**Locating a target electron affinity among films with (11-20) faces**

Which of 10 films with (11-20) faces has an electron affinity of 2.604 eV, within 0.080 eV? We answer this by calculating candidates one by one with revPBE in VASP. The geometries used here come from an earlier relaxation with PBEsol.

For each candidate the band gap is already known from earlier calculations. These values are collected below.

| candidate | crystal structure | film | band gap (eV) |
|---|---|---|---|
| GeSn2Te2Se(11-20) | P3m1 | 8.5 Å | 0.6 |
| GeSn2C(11-20) | R3m | 5.9 Å | 0.2 |
| Si2GeSn(11-20) | R3m | 8.2 Å, H-capped | 1.2 |
| ScAlN2(11-20) | P3m1 | 10.0 Å | 2.2 |
| GaAlAs2(11-20) | R3m | 8.0 Å | 1.1 |
| YNbSN2(11-20) | P-6m2 | 7.3 Å | 0.8 |
| Al2AsP(11-20) | R3m | 3.9 Å | 2.1 |
| Si2GeC(11-20) | R3m | 3.5 Å | 0.9 |
| CdHgTeS(11-20) | R3m | 8.7 Å | 1.2 |
| AsP(11-20) | – | 9 Å, As at the surface | 0.2 |

The choice is guided by a trend seen in earlier results for films with (11-20) faces: a larger band gap mostly comes with a smaller electron affinity. The search opens with Si2GeC(11-20), whose electron affinity is 4.075 eV. Since the result is too high, we move to Al2AsP(11-20), whose band gap of 2.1 eV is larger. Its result is 3.643 eV. Being above the target, this points to a larger band gap, so we try ScAlN2(11-20) at 2.2 eV. It yields 1.887 eV. Here the search comes to an end without success. According to the guiding rule and the values computed so far, the wanted crystal should have a band gap from 2.1 eV to 2.2 eV, but no untried candidate lies in that range. The nearest result was that of ScAlN2(11-20), 1.887 eV.